Crystals of space group Cm screened for a given minimum direct gap

Calculations with PBEsol in VASP 6.6.1 were run one candidate at a time to find which of 8 crystals of space group Cm had a minimum direct gap of 1.65 eV, within 0.03 eV.

The table below gives the mean nearest-neighbour distance for each candidate, taken from calculations made earlier.

```
candidate	mean nearest-neighbour distance (Å)
Al6SbAs5	2.473
ZnPbS2	2.408
Y2HfGeO7	1.908
HfCu2HgSeS3	2.344
B4SbAsP2	2.000
Al3InSn2O8	1.909
B6P5N	1.792
Al7As2P3N2	2.172
```

Among crystals of space group Cm, earlier results indicated that the minimum direct gap was mostly smaller where the mean nearest-neighbour distance was larger. The search was guided by this. First, B4SbAsP2 was calculated, giving a minimum direct gap of 0.92 eV. The value fell short of the target, so the search turned to a crystal with a smaller mean nearest-neighbour distance, Y2HfGeO7 at 1.908 Å. The result was 4.37 eV. A linear estimate from the last two results placed the target near a mean nearest-neighbour distance of 1.981 Å. The closest remaining candidate was Al3InSn2O8 (1.909 Å), which gave 1.67 eV. This was the crystal we had been looking for, and the search ended there.